# Setting the strain normal to the plane of MgAu (CsCl type) through adjustment of the biaxial strain in the (111) plane

The question addressed here is which biaxial strain in the (111) plane gives MgAu (CsCl type) a strain normal to the plane of −1.2 %, to within 0.2 %. Runs are carried out with PBE in VASP. Runs may be carried out at -3, -1.5, +1.5 and +3 %, and at no other settings.

At −3 %, the starting point, the result is 2.3 %. The value so far is too high. Since a crystal that is stretched in a plane usually gets thinner across it, the next setting lies on the side this indicates, and −1.5 % gives 1.1 %. The last two points, joined by a straight line, meet the target at around +1.4 %. Taking the nearest available setting, +1.5 %, the result is −0.9 %. The step helped but fell short, and so +3 %, beyond it, is tried next. It gives −1.7 %. The search ends without a match. Settings +1.5 % and +3 % are neighbours, and their results bracket the target of −1.2 %, yet both fall outside the tolerance. Of the two, +1.5 % comes closest, with −0.9 %, and linear interpolation puts the target at roughly +2.1 %.